Among 12 crystals of space group P6/mmm, one is sought whose maximum atomic spin moment equals 1.81 μB to within 0.20 μB. Candidates are calculated one by one with r2SCAN in VASP. All structures had been relaxed with PBE before these calculations. The density of states near the Fermi level of each candidate is known from earlier calculations and is listed below.

| candidate | DOS within 0.2 eV of the Fermi level (states/eV per atom) |
|---|---|
| PrHg2 | 1.34 |
| LuCo3P2 | 0.52 |
| HfCo3P2 | 0.65 |
| LuRu5 | 0.97 |
| LaOs3Pb2 | 0.89 |
| GdCo5 | 1.26 |
| LaNi5 | 0.73 |
| DyGa2 | 1.20 |
| LuNi5 | 0.78 |
| FeGe | 0.54 |
| LaRu3Pb2 | 0.89 |
| ScCo3P2 | 0.51 |

In earlier results for crystals of space group P6/mmm, the density of states near the Fermi level and the maximum atomic spin moment mostly rise together: a higher density of states near the Fermi level comes with a larger maximum atomic spin moment. The search uses this.

The first candidate is LuNi5. Its maximum atomic spin moment comes out as 0.48 μB.

To raise the value, a candidate with a higher density of states near the Fermi level is taken: LaOs3Pb2, at 0.89 states/eV per atom. The result is 0.84 μB.

A linear estimate places the target at a density of states near the Fermi level of about 1.19 states/eV per atom. Among those not yet calculated, DyGa2 comes closest with 1.20 states/eV per atom. It yields 4.74 μB.

A straight line through the two most recent points reaches the target at a density of states near the Fermi level of roughly 0.97 states/eV per atom. The nearest candidate left is LuRu5, at 0.97 states/eV per atom, and its result is 1.21 μB.

The search yields no result. By the rule of the search and the values obtained so far, the required density of states near the Fermi level is between 0.97 states/eV per atom and 1.20 states/eV per atom. The candidates not yet tried all fall outside this range. The closest value, 1.21 μB, belongs to LuRu5.